NbMo3SeS7 (Pm): biaxial strain in the (001) plane required for a target volume per atom

The biaxial strain in the (001) plane is sought at which NbMo3SeS7 (Pm) has a volume per atom of 17.56 Å³, within 0.09 Å³, using calculations with rev-vdW-DF2 in VASP 6.6.1. Runs could be performed at -3, -1.5, 0, +1.5 and +3 % and at no other settings.

At 0 %, the first run yields 18.42 Å³.

It is known that stretching a crystal usually gives it more volume. As the current value is too high, the next run uses -3 % and gives 17.55 Å³. This is close enough to the target, and two runs suffice.